How the strain along [001] under uniaxial stress was adjusted to set the transverse strain of AlRu (CsCl type)

Our goal was a transverse strain of −0.239 %, within 0.050 %, for AlRu (CsCl type). The question was which strain along [001] under uniaxial stress gave this, and we found out by calculation with r2SCAN+rVV10 in VASP 6.6.1. We could only run calculations at -1.6, -0.8, +0.8 and +1.6 %, so we limited the search to these settings.

We began with a run at −0.8 %, which gave 0.254 %. At this point the value was too high. We knew that a crystal that is stretched in one direction usually shrinks across it, so we chose +1.6 % as the next setting, on the side that this pointed to. It gave −0.482 %. The last two runs defined a straight line, which met the target at about +0.81 %. We chose +0.8 % as the nearest setting, and it gave −0.244 %. This was within the tolerance, so the search stopped here.